# Memo: biaxial strain in the (0001) plane needed to reach a target Fermi velocity for Zr2NCl (P-6m2)

This memo reports a search for the biaxial strain in the (0001) plane at which Zr2NCl (P-6m2) has a Fermi velocity of 3.553 ×10⁵ m/s, to within 0.030 ×10⁵ m/s. All runs use PBE in Quantum ESPRESSO. Runs are available only at -1.2, 0, +1.2 and +2.4 %.

At 0 %, the starting point, the result is 3.955 ×10⁵ m/s. A second point is needed to find the direction, as the value is too high. At -1.2 % it is 4.151 ×10⁵ m/s.

On a linear estimate the target lies at about +2.5 %. Running at the nearest available setting, +2.4 %, yields 3.551 ×10⁵ m/s. With 3.551 ×10⁵ m/s at +2.4 %, the target is reached in three runs.